For 9 sulfur-doped crystals, the aim was to find one with a substitution energy of -1.281 eV, within 0.100 eV. The substitution energy was obtained one candidate at a time, with SevenNet-l3i5 in SevenNet.

For each candidate the distance to the site's neighbours was known beforehand from earlier calculations, as shown in the following table.

| candidate | crystal structure | defect | mean distance to neighbours (Å) |
|---|---|---|---|
| Sr2Ti2Sb2OF2 | I4/mmm | S-doped, cell of 36 atoms | 2.6654 |
| BN | wurtzite | S-doped, cell of 36 atoms | 1.8477 |
| Zn4TeSe3 | P-43m | S-doped, cell of 32 atoms | 2.3799 |
| SrMg2N2 | P-3m1 | S-doped, cell of 30 atoms | 2.5125 |
| NaInSe2 | R-3m | S-doped, cell of 28 atoms | 2.8447 |
| Zr3HfCN3 | R3m | S-doped, cell of 32 atoms | 2.4753 |
| LiO | P6_3/mmc | S-doped, cell of 32 atoms | 1.7336 |
| Ga3As2P | Cm | S-doped, cell of 24 atoms | 2.5117 |
| Ca3SbN | Pm-3m | S-doped, cell of 35 atoms | 3.4439 |

Among sulfur-doped crystals, earlier results indicate that the substitution energy is mostly lower where the distance to the site's neighbours is larger. This served as a guide in the search.

1. The first calculation was done for S-doped LiO and gave a substitution energy of 1.430 eV.
2. To bring the result down, S-doped SrMg2N2 was taken next, as its distance to the site's neighbours of 2.5125 Å is larger. It gave -1.199 eV.

The tolerance is met, so this is the crystal that was being looked for.